Which of 9 films that contain bromine has an electron affinity of 3.833 eV, within 0.100 eV? To find out, we calculate the electron affinity for one candidate after another with LDA in VASP. We start from the band gap of each candidate, which earlier calculations provide, as shown in the following table.

```
candidate          crystal structure                               film  band gap (eV)
Na4Br2O(001)                  I4/mmm                             14.5 Å            2.1
TiBrCl(101)                   P4/nmm                             10.8 Å            0.3
CsPbBr3(100)                  I4/mcm                             15.9 Å            2.0
RbBr(110)                  CsCl type                             11.2 Å            3.7
MgSn2Br6(10-10)                P-31m                             12.2 Å            2.0
Li5Br2Cl3(11-20)                R-3m                              7.2 Å            4.6
Cs2TiIBrCl4(100)                I4mm                              3.7 Å            1.6
Si3Br(0001)                        –  10 Å, H-capped, Br at the surface            0.5
BaSrCuBrO2(11-20)                R3m                              8.2 Å            1.5
```

The choice is guided by a pattern seen in earlier results for films that contain bromine: a larger band gap mostly comes with a smaller electron affinity.

A first calculation for Si3Br(0001) gives an electron affinity of 4.747 eV. The target lies below this value. The next crystal should have a larger band gap, and Cs2TiIBrCl4(100), at 1.6 eV, is chosen. Its result is 4.769 eV. With Cs2TiIBrCl4(100) the value moved the wrong way, so factors other than the band gap must play a part. The search goes on. Because the result is too high, we choose Na4Br2O(001) next, whose band gap of 2.1 eV is larger. Its value is 2.345 eV. Because the result is too low, we choose CsPbBr3(100) next, whose band gap of 2.0 eV is smaller. Its value is 3.888 eV. This is the crystal we were looking for, so the search ends here, after four runs.